For BaPd2As2 (P4/mmm), the share of As replaced by Sb is varied until the lattice parameter c lies within 0.0060 Å of 5.8612 Å. The lattice parameter c at each setting is calculated with r2SCAN in VASP 6.6.1. Runs are available only at 0, 8.33, 12.5 and 25 %.

We begin at 0 % and obtain 5.8146 Å.

The starting run, at the edge of the range, returned a value below the target. This leaves settings on a single side. The run with 8.33 % follows and yields 5.8591 Å. This meets the target of 5.8612 Å within the allowed deviation. No further runs are needed.